Biaxial strain in the (010) plane and the minimum direct gap of NaLi7O4 (Cm)

For NaLi7O4 (Cm), the question is which biaxial strain in the (010) plane gives a minimum direct gap of 4.39 eV within 0.01 eV. Each run is a PBEsol calculation in Quantum ESPRESSO. Calculations are available only at -0.5, 0, +0.5 and +1 %.

Starting at +0.5 %, the run gives 4.24 eV. This is too low, and one run does not show which way to go, so a second run is made at 0 %. It gives 4.31 eV. By linear estimate from the last two runs, the target lies near -0.57 %. The run at -0.5 %, the closest setting available, gives 4.38 eV. This value is close enough to 4.39 eV, so no further runs are needed. Total: three runs.

Below is a list of all runs, in the order in which they were made.

| strain (%) | minimum direct gap (eV) |
|---|---|
| 0.5 | 4.24 |
| 0 | 4.31 |
| -0.5 | 4.38 |